For Ir (hcp), I need the pressure that brings the minimum optical phonon frequency to 133.92 cm⁻¹, within 0.50 cm⁻¹. The runs use LDA in VASP 6.6.1. I have no settings other than 0, 5, 10, 15 and 20 GPa to work with.

At 0 GPa the result is 129.94 cm⁻¹. Since the first run sat at an extreme setting and gave too low a value, only one direction is left to search. The next run used 5 GPa. It gave 132.75 cm⁻¹. Closer, not there yet. I continue to 10 GPa and get 135.43 cm⁻¹. Neither 5 GPa nor 10 GPa is within the tolerance, although the target falls between their results. Closest: 5 GPa, giving 132.75 cm⁻¹. Linear interpolation puts 133.92 cm⁻¹ at about 7.2 GPa.